# Search among crystals of space group Amm2 for a target effective hole mass

This search goes through 11 crystals of space group Amm2 to find an effective hole mass of 0.233 mₑ within 0.030 mₑ. The calculations use HSE06 in VASP 6.6.1, one candidate at a time.

We list the band gap of the candidates in the table below. The values are taken from earlier calculations.

```
candidate      band gap (eV)
ZnCd3Te3S               0.87
Al3InP4                 2.08
Li8GeSnO8               5.12
Mg3ZnTeSe2S             1.84
B8SbAsP6                1.72
Zn4AlGaAg2Se8           1.97
ZnCd3TeSe2S             0.91
HfCd2Cu4SnS8            1.70
Al3GaP4                 2.29
Al3InO4                 3.10
Al3BP4                  1.66
```

The choice of candidates is guided by earlier results for crystals of space group Amm2. In these, the effective hole mass is mostly larger when the band gap is larger.

1. Starting with HfCd2Cu4SnS8, the result is 0.590 mₑ.
2. This result is too high, so the next candidate should have a smaller band gap. It is ZnCd3Te3S, with a band gap of 0.87 eV, and gives 0.235 mₑ.

This crystal meets the target within the tolerance. The search is complete.